To find out at which biaxial strain in the (111) plane the Fermi velocity of Mo (bcc) equals 8.109 ×10⁵ m/s within 0.010 ×10⁵ m/s, a series of PBEsol runs was made in Quantum ESPRESSO 7.5. Runs exist for -2.25, -1.5, -0.75 and 0 % and for no other settings.

Starting at 0 %, we get 8.045 ×10⁵ m/s. At the end of the range, the first run gave a value that is too low. That leaves settings on one side only. Next is -0.75 %, which gives 8.091 ×10⁵ m/s.

The direction was right, the distance not yet. The next run, at -2.25 %, gives 8.218 ×10⁵ m/s. The target lies between the results at -2.25 % and -0.75 %, so the next run is at -1.5 %, in between. It gives 8.142 ×10⁵ m/s. The search ends without a match. The target of 8.109 ×10⁵ m/s falls between the results for -1.5 % and -0.75 %, two neighbouring settings, and neither comes close enough. The nearest is -0.75 % at 8.091 ×10⁵ m/s, and a linear estimate puts the target at about -1.01 %.

To keep track, the runs above are listed again in the table, in the same order in which they were made.

```json
[
  {"strain (%)": 0, "mean Fermi velocity (×10⁵ m/s)": 8.045},
  {"strain (%)": -0.75, "mean Fermi velocity (×10⁵ m/s)": 8.091},
  {"strain (%)": -2.25, "mean Fermi velocity (×10⁵ m/s)": 8.218},
  {"strain (%)": -1.5, "mean Fermi velocity (×10⁵ m/s)": 8.142}
]
```